To find the thickness of a film with (110) faces that gives BeCo2Si (Heusler) a density of states near the Fermi level of 0.896 states/eV per atom within 0.020 states/eV per atom, I ran PBEsol calculations in Quantum ESPRESSO. The setup allows runs at 3.8, 5.6, 7.5 and 9.4 Å and at no other settings.

At 5.6 Å, the first run gives 0.723 states/eV per atom. That is too low, and one run does not show which way to go, so the second run is at 9.4 Å. It gives 0.532 states/eV per atom.

Wrong direction. The next run is at 3.8 Å, on the opposite side, and gives 0.883 states/eV per atom. The result is within the tolerance. The search is finished after three runs.